This example asks at which pressure the volume per atom of Au (fcc) equals 17.136 Å³, to within 0.040 Å³. We answer it by calculations in the unnamed code with r2SCAN. Calculations are available only at the following settings: 0, 2, 4 and 8 GPa.

A first run at 0 GPa yields 17.531 Å³. The value so far is too high. Since pressure lowers the volume per atom, the next setting should lie on the side this indicates, so we try 4 GPa. It gives 17.112 Å³. That is close enough to 17.136 Å³, and the search stops after two runs. An interpolation between the runs places a value of exactly 17.136 Å³ at roughly 3.77 GPa.